We look for a crystal among 11 crystals that contain selenium whose band gap is 1.911 eV, to within 0.090 eV. Each candidate is calculated in turn, using HSE12s in VASP. The crystal structures were relaxed beforehand with r2SCAN+D3(BJ).

For every candidate, the mean atomic mass is known in advance. It is listed below.

```
candidate  structure  mean atomic mass (u)
InSe           P-6m2                 96.90
Ga4In2Se9       C2/m                 81.28
ZrSeS           P3m1                 67.42
As3PSe6           Pm                 72.96
Al2TeSe        P-3m1                 65.13
Se2C          rutile                 56.65
In2TeSe        P-3m1                109.05
SiSe2           Ibam                 62.01
Ga2TeSe        P-3m1                 86.50
In2Se3         P-3m1                 93.31
TiTeSe2           Pm                 83.35
```

Earlier results indicate a rule for crystals that contain selenium. Those with a higher mean atomic mass mostly show a smaller band gap. The search relies on this rule.

First, Al2TeSe is calculated. The result is 1.539 eV. Too low, so we move to a lower mean atomic mass. The candidate is Se2C, at 56.65 u. The calculation yields 2.981 eV. The target is estimated at a mean atomic mass of about 62.94 u by a straight line through the last two points, and SiSe2, with 62.01 u, is the closest remaining choice. It gives 2.637 eV. The search ends here without a match. The results so far and the search rule place the wanted crystal at a mean atomic mass between 62.01 u and 65.13 u. None of the untried candidates has a mean atomic mass in that range. The closest result was that of Al2TeSe, at 1.539 eV.